## Target effective electron mass: a search through crystals that contain gallium

Among 9 crystals that contain gallium, one with an effective electron mass of 0.05 mₑ is sought. The tolerance is 0.01 mₑ. Calculations use r2SCAN in the unnamed code and cover one candidate per run. The band gap of each candidate is known from earlier calculations. The values are listed below.

```
candidate       structure  band gap (eV)
AlGa2InSbAs3           Cm          0.720
Al4Ga4SiGe3O20         P1          4.017
GaIn2B3P3N3          P31m          0.312
Ga2In4As3P3            Cm          0.634
Ga2BSbAs2            P3m1          0.996
YAlGaN3              P3m1          1.398
AlGaO3             I4/mcm          1.135
AlGaIn2S6              Cm          1.756
AlGaIn2Se3S3           P1          0.748
```

For crystals that contain gallium, earlier results link the band gap to the effective electron mass. A larger band gap mostly means a larger effective electron mass. Candidates are chosen accordingly.

The first candidate is AlGaIn2Se3S3. Its effective electron mass comes out as 0.08 mₑ.

Since the value is too high, Ga2In4As3P3 follows. Its band gap of 0.634 eV is smaller. The calculation gives 0.05 mₑ.

This crystal matches the target of 0.05 mₑ. The search is complete after two runs.